The share of Mo replaced by W required for Mo (bcc) to have a longitudinal speed of sound of 5.8 km/s, within a tolerance of 0.1 km/s, is found through a series of SG4 calculations in VASP 6.6.1. Runs can be carried out at 0, 25, 50, 75 and 100 %, and at no other setting.

At 0 %, the initial run gives 6.6 km/s.

The value from the first run, made at the end of the available range, is too high. The search accordingly moves to the settings that remain on one side, beginning with 25 %, which gives 6.1 km/s.

Following a straight line through the two latest results leads to about 40 %. The nearest setting, 50 %, produces 5.8 km/s.

With the result inside the tolerance, the search is complete after three runs.